Search over 14 crystals that contain sodium. Target minimum direct gap: 4.0 eV within 0.3 eV. Each candidate is a separate r2SCAN calculation in VASP 6.6.1. Relaxation of the structures preceded these runs and used PBEsol.

Known mean atomic mass of each candidate:

| candidate | structure | mean atomic mass (u) |
|---|---|---|
| Na2Li3F5 | I4/mmm | 16.18 |
| NaH2N | I-4 | 9.75 |
| KNa4LiSb2 | R-3m | 47.69 |
| NaLiAl2O4 | C2/m | 18.49 |
| NaSbF6 | Fm-3m | 32.34 |
| Na3ScF6 | P2_1/c | 22.79 |
| Na2CdSnTe4 | I-42m | 98.44 |
| CsNaGeF6 | F-43m | 38.06 |
| NaLaHf2O6 | P4/mmm | 61.49 |
| NaSbO3 | P4/mbm | 38.55 |
| Na2Ge2Se5 | Cmcm | 65.12 |
| Na4Mn4As3P | P4mm | 47.29 |
| Na4H3F | Pm-3m | 14.25 |
| NaReO4 | I4_1/a | 45.53 |

Known trend for crystals that contain sodium: as mean atomic mass rises, minimum direct gap mostly falls. The choice of candidates follows this.

1. Starting candidate: Na2Li3F5, with 7.9 eV.
2. The result is above the target. KNa4LiSb2 has a higher mean atomic mass (47.69 u) and is tried next. It gives 1.0 eV.
3. By a straight line through the last two points, the target lies at a mean atomic mass of about 33.99 u. The next pick is NaSbF6 (32.34 u), which gives 5.8 eV.
4. Linear estimate from the last two results: mean atomic mass of about 38.10 u. Nearest remaining candidate: CsNaGeF6, 38.06 u. Result: 6.8 eV.
5. Unexpected: CsNaGeF6 ends up further from the target. The mean atomic mass is not the whole story. The search continues. Since the value is above the target, Na4Mn4As3P is chosen for its higher mean atomic mass of 47.29 u. Its result is 1.0 eV.
6. Linear estimate: mean atomic mass about 42.52 u. Closest left: NaReO4, at 45.53 u. Value: 3.9 eV.

This crystal fits. The search is complete after six runs.